### Picking out one of the crystals that contain silicon by its band gap

Which of these 11 crystals that contain silicon has a band gap of 2.26 eV, within 0.09 eV? I calculated the band gap one candidate at a time with PBEsol in Quantum ESPRESSO 7.5.

From earlier calculations, the mean nearest-neighbour distance of each candidate is already known:

```
candidate           mean nearest-neighbour distance (Å)
GeSiC2 (P31m)                                      1.77
Ag2HgSiTe4 (I-42m)                                 2.63
SiGe7 (C2/m)                                       2.42
Na2Si2O5 (I4_1/a)                                  1.78
SiGe3O8 (Immm)                                     1.83
LaIr3SiGe (P6/mmm)                                 2.58
CoNiSi2 (Pmn2_1)                                   2.25
Ti3SiC2 (P6_3/mmc)                                 2.19
Cd4SiSnO8 (I-4)                                    1.92
SnSiO4 (I4_1/amd)                                  1.71
Mo5SiB2 (I4/mcm)                                   2.29
```

For crystals that contain silicon, previous results show the band gap is mostly smaller where the mean nearest-neighbour distance is larger. We use this to pick the next candidate. The first run is for Ti3SiC2: 0.00 eV. Too low. Going to a smaller mean nearest-neighbour distance, I picked GeSiC2 (1.77 Å), which gives 0.70 eV. That's too low, so next is a crystal with a smaller mean nearest-neighbour distance: SnSiO4, at 1.71 Å. It gives 2.26 eV. So this crystal is the one, and no further candidates need checking.